Question: which of 8 crystals of space group Cm that contain oxygen reaches a band gap of 1.24 eV, within 0.05 eV? I answer it one calculation at a time, with AM05 in Quantum ESPRESSO. Structural relaxation was done separately, with PBE. The mean atomic mass of each candidate is already known:

| candidate | mean atomic mass (u) |
|---|---|
| ScAlO3 | 24.0 |
| Sc2GaInO6 | 37.0 |
| Tl6BiSbO6 | 118.1 |
| ScAlGaInO6 | 35.2 |
| AlGa3O6 | 33.2 |
| Tl6SbAsO6 | 108.5 |
| Al2GaInO6 | 33.5 |
| Mg3ZnO4 | 25.3 |

Previous results for crystals of space group Cm that contain oxygen link mean atomic mass and band gap. Those with a higher mean atomic mass mostly have a smaller band gap, and I choose on that basis. First candidate: Mg3ZnO4. Result: 2.49 eV. The result is above the target, so the next pick has a higher mean atomic mass. That is Tl6SbAsO6, with 108.5 u, and it gives 1.26 eV. So this is the one, and I stop here.